Required biaxial strain in the (001) plane for a given band gap of NaLiO (P4/nmm)

This memo records a search for the biaxial strain in the (001) plane at which NaLiO (P4/nmm) reaches a band gap of 3.44 eV, give or take 0.01 eV. All runs use PBEsol in Quantum ESPRESSO. Only the following settings can be run: -2.4, -1.6, -0.8 and 0 %.

A first calculation at 0 % yields 3.34 eV. I began at one end of the available settings. The value was too low, so the only settings left to try were on one side, and I continued with -0.8 %. It gave 3.40 eV.

The straight line through the last two results meets the target at about -1.33 %. At -1.6 %, the closest setting, the result is 3.44 eV. That is within tolerance, so I stopped there.